The question was at which biaxial strain in the (10-10) plane Ca2TeSe (R-3m) would have a density of 4.082 g/cm³, to within 0.008 g/cm³. Calculations with PBE in VASP were used to answer it. We were able to run the calculations at -3, -2, -1 and 0 % and at no other settings.

A first run was made at −3 %. It gave 4.194 g/cm³. At this point the value was too high. From physics, stretching a crystal usually lowers its density. Following this, −1 % was run next and gave 4.084 g/cm³. This met the target of 4.082 g/cm³ within the tolerance, so the search was complete.